Progress report: searching crystals that contain oxygen for a given density

Among 9 crystals that contain oxygen, I am looking for one with a density of 6.957 g/cm³, within 0.100 g/cm³. I calculate the density one candidate at a time with MACE-MPA-0 in MACE.

The candidates are listed below with their known values of mean atomic mass.

```
candidate	mean atomic mass (u)
MgZnO2 (I4_1/amd)	30
YBiH2O4 (Pm)	45
SrHfCuO4 (I4mm)	56
TaCrS2O2 (Cmmm)	55
NaScTa2O6 (Fm-3m)	53
SnPbBi2Cl2O4 (Amm2)	88
Ba3GeSnB6O16 (P1)	34
La2AlFeO6 (P4/mmm)	46
LiLaTi2O6 (I-42m)	34
```

Earlier results for crystals that contain oxygen indicate that the density tends to be higher when the mean atomic mass is higher, so I chose candidates with this in mind. Starting with MgZnO2, I get 5.099 g/cm³ for the density. The value is below the target. I therefore chose SrHfCuO4, with its higher mean atomic mass of 56 u, and got 7.349 g/cm³. A straight line through the last two results puts the target at a mean atomic mass of about 51 u. Of the remaining candidates, NaScTa2O6 comes nearest (53 u), and it gives 6.909 g/cm³. This crystal meets the target of 6.957 g/cm³, and I stopped the search here.